The problem is to find the biaxial strain in the (001) plane at which the mean nearest-neighbour distance of TaNbO5 (Pm) reaches 1.952 Å, within 0.002 Å. Calculations with PET-OMAD-S in UPET are used to answer it. The search is restricted to the settings at which runs can be performed, namely -1.2, 0, +1.2 and +2.4 %.

At 0 %, the initial run gives 1.924 Å. As the value found so far is too low and stretching a crystal usually moves its atoms apart, the search continues with +2.4 %. The result at this setting is 1.951 Å. This value is close enough to 1.952 Å, and the search is complete after two runs.